The aim is to find the strain along [100] under uniaxial stress at which the density of MgV2O6 (C2/m) reaches 3.073 g/cm³, to within 0.004 g/cm³. Calculations with PBEsol in Quantum ESPRESSO 7.5 are used for this. Only the following settings can be calculated: -1.6, -0.8, 0, +0.8 and +1.6 %.

The search starts at 0 %, which gives 3.114 g/cm³. +0.8 % is chosen next because the value is too high and stretching a crystal usually lowers its density. It gives 3.092 g/cm³. Drawing a straight line through the last two results gives about +1.49 %, so the next run is at +1.6 %, the nearest setting. It gives 3.072 g/cm³. This is within the tolerance, so the search ends.